# Screening crystals of three elements for a given maximum atomic spin moment

The task is to find, among 11 crystals of three elements, a crystal whose maximum atomic spin moment is 1.32 μB within 0.10 μB. Calculations with PBE+D2 in Quantum ESPRESSO treat one candidate after another. The structures used here had first been relaxed with PBEsol.

Previous calculations supply the following values of density of states near the Fermi level:

\begin{tabular}{lrr}
\hline
candidate & structure & DOS within 0.2 eV of the Fermi level (states/eV per atom) \\
\hline
MgMnGe & P4/nmm & 0.535 \\
CaMn2Te3 & P-3m1 & 0.348 \\
Co8GeN & P-42m & 1.040 \\
MgMnSb2 & P4/nmm & 0.522 \\
FeCoNi2 & R-3m & 1.004 \\
CaMn2Se3 & P-3m1 & 0.223 \\
MnCuPd2 & Heusler & 0.256 \\
GaFe3C & Pm-3m & 0.832 \\
CoNi2Cu & R3m & 1.000 \\
AlFe3C & Pm-3m & 0.907 \\
LiMnPd2 & Heusler & 0.284 \\
\hline
\end{tabular}

Among crystals of three elements, a higher density of states near the Fermi level has mostly gone with a smaller maximum atomic spin moment in earlier results, and the search uses this. First comes CoNi2Cu, whose maximum atomic spin moment is 1.73 μB. Since the value exceeds the target, Co8GeN follows, with a higher density of states near the Fermi level of 1.040 states/eV per atom. It yields 1.32 μB. This result lies within the tolerance, which identifies the crystal being searched for.